Using the chgnet package with CHGNet 0.3.0+D3(BJ), we calculate the density of 11 crystals that contain carbon, one at a time, until one reaches 3.3 g/cm³ within 0.1 g/cm³. For all candidates, the mean atomic mass is known in advance:

| candidate | mean atomic mass (u) |
|---|---|
| LiC (Immm) | 9.48 |
| HC5SIO (P2_1/c) | 26.22 |
| ZnH6C2 (P2_1/c) | 10.61 |
| GeC3O8 (C2) | 19.72 |
| Na2PtC2 (P-3m1) | 53.02 |
| CO2 (Pbcn) | 14.67 |
| CuH4C5SN3 (P2_1) | 14.41 |
| RuC3Br2O3 (C2/m) | 38.32 |
| H4CN2O (Pnma) | 7.51 |
| CF4 (C2/c) | 17.60 |
| CO2 (C2/c) | 14.67 |

Since earlier results for crystals that contain carbon mostly pair a higher mean atomic mass with a higher density, we choose candidates accordingly.

Our first calculation, for CF4, yields 2.2 g/cm³. The value is too low, and HC5SIO, having a higher mean atomic mass of 26.22 u, is therefore examined. It gives 2.8 g/cm³. By a linear estimate the target lies at a mean atomic mass of about 33.40 u. RuC3Br2O3 (38.32 u) is the nearest candidate left and gives 3.3 g/cm³. This is the crystal we were after, which completes the search.